## Locating the thickness of a film with (001) faces at which NiSi (Pnma) attains a given mean nearest-neighbour distance

At which thickness of a film with (001) faces does the mean nearest-neighbour distance of NiSi (Pnma) come to 2.2607 Å, within 0.0005 Å? This was determined from PBEsol calculations performed in VASP. Runs are available at 5.5, 8.3, 11 and 13.8 Å and at no other settings.

The first run was performed at 8.3 Å and gave 2.2536 Å.
The result lies below the target. To establish the trend, a second point was calculated at 13.8 Å, giving 2.2610 Å.
The result is within the tolerance, and no further runs were needed. In total the search took two runs.